Biaxial strain in its plane as a control on the ionisation energy of Ge2Bi3SbTe8 (single layer)

The aim here is to find the biaxial strain in its plane at which Ge2Bi3SbTe8 (single layer) attains an ionisation energy of 4.98 eV, to within 0.03 eV. The ionisation energy is computed with PBEsol in VASP. No settings other than -3, -1.5, 0, +1.5 and +3 % were considered in the runs.

We begin at 0 %, where the calculation yields 5.09 eV. This is too high, and a single run does not show which way to go, so a second run is made at -3 %. It gives 4.74 eV.

Fitting a straight line to the last two results gives an estimate of about -0.9 %. The nearest available choice is -1.5 %, where the calculation returns 4.99 eV. This meets the target of 4.98 eV within the tolerance, which concludes the search after three runs.